The task is to find the pressure at which the mean nearest-neighbour distance of Bi (Pm-3m) reaches 3.2092 Å, within 0.0030 Å. We answer this with PET-MAD-S 1.6 calculations in UPET 0.3.1. Only the settings 0, 1, 2 and 3 GPa can be used for runs.

The first run, at 0 GPa, gives 3.2539 Å. The next run uses 1 GPa. It was chosen because the value so far is too high and because pressure usually brings the atoms closer together. The result is 3.2315 Å. A straight line through the last two runs reaches the target at about 2.0 GPa. The nearest setting available is 2 GPa, which gives 3.2108 Å. With that, the target is reached within the tolerance and the workflow stops.